For PtRhO4 (Pmmm), I searched for the biaxial strain in the (001) plane that sets its density to 8.794 g/cm³, within 0.030 g/cm³, using PBE in Quantum ESPRESSO 7.5. The settings available to me were limited to -2.4, -1.2, 0, +1.2 and +2.4 %.

My first run, at 0 %, gives 9.122 g/cm³. So far the value was too high. It is well established that stretching a crystal usually lowers its density, so the next setting to try was +2.4 %, and it gave 8.813 g/cm³. Since this is within the tolerance, there was no need for another run.